To find the pressure that brings the density of H5C9SClO (P-1) to 1.933 g/cm³ (within 0.020 g/cm³), I ran a series of MACE-MPA-0+D3(BJ) calculations in MACE 0.3.16. The only settings I can do runs at are 0, 1, 2, 3 and 4 GPa.

At 1 GPa the first calculation gives 1.725 g/cm³.

The current value is too low. I went to 3 GPa because pressure raises the density, and that run returned 1.881 g/cm³.

Linearly, the last two runs point to about 3.7 GPa. I used 4 GPa, the nearest available setting, which comes out at 1.936 g/cm³.

This is close enough to 1.933 g/cm³, so no further runs were needed.